Goal: among 8 crystals of the CsCl type that contain ruthenium, one with a Debye temperature of 341.9 K, within 5.0 K. The Debye temperature is calculated per candidate with PBE in CP2K 2026.2.

Each candidate's mean atomic mass is already available. The table lists it.

| candidate | mean atomic mass (u) |
|---|---|
| ScRu | 73.01 |
| RuGe | 86.85 |
| HfRu | 139.78 |
| TiRu | 74.47 |
| GaRu | 85.40 |
| VRu | 76.01 |
| AlRu | 64.03 |
| ZrRu | 96.15 |

For crystals of the CsCl type that contain ruthenium, earlier results link a higher mean atomic mass to a lower Debye temperature in most cases. The choice of candidates follows this rule.

Starting with ZrRu, we get 380.4 K. This is too high, so the next candidate has a higher mean atomic mass: HfRu, with 139.78 u. It gives 343.9 K. The search ends with this crystal, which meets the target after two runs.